## Searching crystals that contain caesium for a wanted Debye temperature

The task was to find a crystal with a Debye temperature of 118 K, within 5 K, among 10 crystals that contain caesium. Calculations used PET-OMAD-S in UPET 0.3.1, one crystal after another.

We already had the mean atomic mass of all candidates. Here it is.

| candidate | mean atomic mass (u) |
|---|---|
| CsKIBr (P4mm) | 94.70 |
| CsGeI2Cl (Pmmm) | 98.96 |
| CsCdIBr2 (P4/mmm) | 106.41 |
| CsPbI3 (cubic perovskite) | 144.16 |
| CsK3H4 (Pm-3m) | 31.78 |
| Cs2HgO2 (I4/mmm) | 99.68 |
| Cs3KI4 (Pm-3m) | 118.18 |
| CsKMgTe2 (P-4m2) | 90.30 |
| CsAu4Se3 (P4/mmm) | 144.71 |
| CsYS2 (R-3m) | 71.48 |

Earlier results for crystals that contain caesium showed a pattern. Those with a higher mean atomic mass mostly had a lower Debye temperature. This guided the choice.

The search began with CsK3H4, which gave 220 K.

Too high. The next candidate needed a higher mean atomic mass. CsKIBr had 94.70 u and gave 120 K.

The crystal matched the target. We stopped here.